**Tuning the lattice parameter c of SrAl2PbO6 (P4/mmm) by pressure**

The question was at which pressure the lattice parameter c of SrAl2PbO6 (P4/mmm) reaches 7.300 Å, within 0.010 Å. We answered it with PET-OMAD-S calculations in UPET. Only the settings 0, 4, 8, 12 and 16 GPa were available for the runs.

At 0 GPa, the first calculation gave 7.511 Å. Because pressure usually shortens the lattice parameters and the last result was too high, the next setting followed directly: 4 GPa. Its run gave 7.429 Å.

The last two runs, joined by a straight line, pointed to about 10.3 GPa. The next run was at 12 GPa, the nearest available setting, and gave 7.299 Å. This was close enough to 7.300 Å, which ended the search after three runs.